Setting share of Pb replaced by Al to reach a chosen density in Pb (fcc)

The density of Pb (fcc) is to be brought to 9.341 g/cm³, within 0.400 g/cm³, by adjusting the share of Pb replaced by Al. All runs use rSCAN in VASP 6.6.1. The runs were restricted to 0, 25, 50, 75 and 100 %, and no other settings can be evaluated.

The run at 75 % returns 5.687 g/cm³.

This is too low. As a single run does not show which direction to take, a second run is made at 100 %. It gives 2.799 g/cm³.

From the last two runs, a linear estimate puts the target at approximately 43 %. The nearest setting that can be used is 50 %, which gives 7.809 g/cm³.

On a linear estimate from the last two runs, about 35 % is required. The run at 25 %, closest to this, gives 9.446 g/cm³.

This lies within the tolerance, and the search ends here.